**Finding the strain along [001] under uniaxial stress at which Si7SnC8 (Cm) has the desired density**

Calculations with PET-OMat-S, run in UPET 0.3.1, are used to find the strain along [001] under uniaxial stress that gives Si7SnC8 (Cm) a density of 3.904 g/cm³ within 0.006 g/cm³. Only the settings -4.5, -3, -1.5 and 0 % are available for runs.

The search begins at 0 %, with a result of 3.826 g/cm³. The value obtained is too low. Physically, stretching a crystal usually lowers its density. The search accordingly proceeds to -1.5 %, with a result of 3.865 g/cm³.

By a linear estimate from the last two runs, the target lies near -3.0 %. The closest available setting, -3 %, gives 3.904 g/cm³. This value meets the tolerance, and no further runs are needed.